To find the pressure that gives HfC (rock salt) a volume per atom of 12.171 Å³ within 0.040 Å³, I ran a series of MACE-MPA-0 calculations with MACE. Only a fixed set of settings could be run, namely 0, 5, 10, 15 and 20 GPa.

A first run at 0 GPa resulted in 12.573 Å³.

It is known that pressure lowers the volume per atom. Because the current value was too high, this pointed to 5 GPa as the next setting, and the run there gave 12.364 Å³.

From a straight line through the previous two runs, I estimated about 9.6 GPa. The nearest setting available was 10 GPa, where the value came out as 12.169 Å³.

This falls within the tolerance, and the search was complete.